Sought is the strain along [010] under uniaxial stress at which W3MoSi8 (C2/m) has a uniaxial stress of 5.7 GPa, within 0.6 GPa. Calculations with PBEsol in VASP are used. Only -1.5, -0.75, +0.75 and +1.5 % are supported as settings for new runs.

At +0.75 %, a value of 2.9 GPa is obtained. It is known that more stretching needs more tensile stress. With the current value too low, +1.5 % was therefore chosen next, and 5.8 GPa was obtained. This is within the tolerance, and the search ends.